The target is a strain normal to the plane of -0.969 % for MgNi2Te3 (P6_322), with a tolerance of 0.200 %. The biaxial strain in the (0001) plane is varied, and each setting is calculated with PET-OMat-S in UPET 0.3.1. Only the values -1.6, -0.8, +0.8 and +1.6 % can be sampled in the calculations.

The search begins at -0.8 %, which gives 1.115 %. The value so far is too high. We know that a crystal that is stretched in a plane usually gets thinner across it. The next run therefore used +1.6 %. It gave -1.937 %.

From a straight line through the last two points, the target lies at about +0.84 %. The run at +0.8 % gives -1.011 %. The value is within the tolerance. No further runs are needed. The search took three runs.